# Search for a given mean nearest-neighbour distance among crystals of three elements

Which of 11 crystals of three elements has a mean nearest-neighbour distance of 2.87 Å, within a tolerance of 0.02 Å? To answer this, the mean nearest-neighbour distance is computed for each candidate in turn with PET-MAD-S 1.6 in UPET 0.3.1. Each candidate's mean atomic mass has been determined previously and is shown below.

```
candidate          mean atomic mass (u)
Nb4AsP3 (P1)                      67.43
Nb12BiSb3 (Fm-3)                 105.57
ScAlAs2 (P-4m2)                   55.45
LaRhO3 (Pnma)                     57.96
K3SiH7 (P4/mbm)                   13.86
NbRuN2 (P-3m1)                    55.50
Zr6VTe2 (P-62m)                   94.83
AlGaS3 (R-3)                      38.58
CuAgBr2 (P-4m2)                   82.81
GaBP2 (P-4m2)                     35.62
Al5In2As7 (I-4m2)                 63.50
```

For crystals of three elements, the mean atomic mass and the mean nearest-neighbour distance have been found to rise together in most cases, which informs the selection of the next candidate.

1. The search begins with ScAlAs2, for which the calculation gives 2.52 Å.
2. The value lies below the target. The next candidate is therefore Zr6VTe2, with a higher mean atomic mass of 94.83 u, and its calculation yields 2.86 Å.

With this value the search is complete, as this crystal meets the requirement.